Biaxial strain in the (001) plane as a means of setting the mean nearest-neighbour distance of In2AsP (P-4m2)

At what biaxial strain in the (001) plane does the mean nearest-neighbour distance of In2AsP (P-4m2) reach 2.5955 Å, within 0.0020 Å? We answer this with PBEsol calculations in VASP. Runs are limited to -2.4, -1.2, 0, +1.2 and +2.4 %, and no intermediate settings are available.

A first calculation is made at 0 % and gives 2.5767 Å. Physically, stretching a crystal usually moves its atoms apart. As the value so far is too low, the next run was made with +1.2 %, which yields 2.5864 Å.

From the last two runs, a linear estimate puts the target at roughly +2.3 %. The run at +2.4 %, the nearest available setting, gives 2.5962 Å. The target value is thus reached within the tolerance, and the search ends at this point.